# Searching crystals of four elements for a target minimum direct gap

We calculate the minimum direct gap of 10 crystals of four elements with PBE+rVV10L in VASP, one candidate at a time, until one comes within 0.100 eV of 2.168 eV.

From earlier calculations, the volume per atom of every candidate is already known:

\begin{tabular}{lrr}
\hline
candidate & structure & volume per atom (Å³) \\
\hline
KMgScN2 & P-4m2 & 19.265 \\
Ba3Hf2SnO9 & P4/mmm & 14.629 \\
Ge4SnSeS4 & R3m & 21.558 \\
Pb6Te3SeS2 & P31m & 38.903 \\
YScInN3 & P3m1 & 12.962 \\
Cd2WMoO8 & P2 & 12.811 \\
LiLu4InS8 & F-43m & 23.562 \\
PbAs2Te2Se2 & R-3m & 27.284 \\
HfTiPb2O6 & P4/mmm & 13.254 \\
KLaHf2O6 & P4/mmm & 13.892 \\
\hline
\end{tabular}

For crystals of four elements, earlier calculations suggest that as volume per atom rises, minimum direct gap tends to fall. The choice of the next candidate follows this trend. First up is HfTiPb2O6. The calculation gives a minimum direct gap of 1.630 eV. That is too low, so we move to a crystal with a smaller volume per atom: Cd2WMoO8, at 12.811 Å³. It gives 2.519 eV. The result is above the target. Next is YScInN3, whose volume per atom is larger at 12.962 Å³, and it comes out at 2.022 eV. The search ends here without a match. Based on the results so far and the rule that guided the search, the wanted crystal should have a volume per atom between 12.811 Å³ and 12.962 Å³, but none of the untried candidates falls in that range. The closest result came from YScInN3, at 2.022 eV.